We are looking for a crystal among 10 crystals that contain aluminium whose formation energy is -0.30 eV/atom, to within 0.04 eV/atom. Each candidate is calculated with PBE in VASP, one after the other. Below are the values of volume per atom for all candidates, as obtained in earlier calculations.

| candidate | volume per atom (Å³) |
|---|---|
| AlGa4N5 (R3m) | 11.54 |
| YAl2N3 (P-3m1) | 10.52 |
| AlGaCu2O4 (Pnnm) | 10.85 |
| NbAlRu2 (P4/mmm) | 14.78 |
| Al3InAs2P2 (P1) | 23.44 |
| TiAl2GaAs4 (P-4m2) | 23.98 |
| Er3Al2Co13 (R-3m) | 13.66 |
| TaAl5CuW (P4/mmm) | 15.26 |
| Al4CoNi2Ru (R-3m) | 12.41 |
| AlInCu2Au2 (P-6m2) | 16.21 |

Within crystals that contain aluminium, earlier results link a larger volume per atom to a higher formation energy in most cases. This relation shapes the choice of candidates.

1. We started with AlInCu2Au2, which gives -0.08 eV/atom.
2. The target lies lower, so we went to a crystal with a smaller volume per atom: Er3Al2Co13, at 13.66 Å³, which gives -0.20 eV/atom.
3. A linear estimate from the two most recent results gives a volume per atom of about 11.54 Å³. The nearest remaining crystal is AlGa4N5, with 11.54 Å³, and it gives -0.64 eV/atom.
4. The last two results define a straight line that reaches the target at a volume per atom of about 13.18 Å³. Among those left, Al4CoNi2Ru is closest (12.41 Å³), and its result is -0.64 eV/atom.

The search has ended without a match. Taken together, the results so far and the rule that guided the search place the wanted crystal at volume per atom between 12.41 Å³ and 13.66 Å³, but none of the untried candidates falls in that range. The nearest result came from Er3Al2Co13, at -0.20 eV/atom.